**Identification of a crystal with a prescribed Drude plasma energy among crystals of space group P-6m2**

Which of 14 crystals of space group P-6m2 has a Drude plasma energy of 6.62 eV, within 0.06 eV, is examined here with PBEsol in VASP 6.6.1, the Drude plasma energy being calculated for one candidate at a time.

Earlier calculations provide the Fermi velocity for each candidate, as summarized below.

| candidate | mean Fermi velocity (×10⁵ m/s) |
|---|---|
| CuIr3 | 4.0 |
| FeNiPt2 | 3.1 |
| CoNi2Ru | 2.5 |
| WMoN2 | 6.4 |
| Pt3Ir | 3.1 |
| CoIrRu2 | 4.4 |
| NiPtRu2 | 3.1 |
| PtRu3 | 5.0 |
| Co2NiIr | 2.6 |
| Rh3Mo | 3.6 |
| CoNiRu2 | 3.4 |
| CoNi2Pd | 2.7 |
| FeCo2Pd | 2.4 |
| FeCo2Ni | 2.5 |

For crystals of space group P-6m2, it is known from earlier results that the Drude plasma energy is mostly higher where the Fermi velocity is higher. This relation served as a guide in the search.

The search is begun with NiPtRu2, giving 5.86 eV.

The value is too low, and CoIrRu2, having a higher Fermi velocity of 4.4 ×10⁵ m/s, is therefore examined. It gives 6.75 eV.

A straight line through the last two results places the target at a Fermi velocity of about 4.2 ×10⁵ m/s. Of the remaining candidates, CuIr3 comes nearest (4.0 ×10⁵ m/s) and gives 6.62 eV.

The target of 6.62 eV is reached within the tolerance, and the search was completed after three runs with this crystal.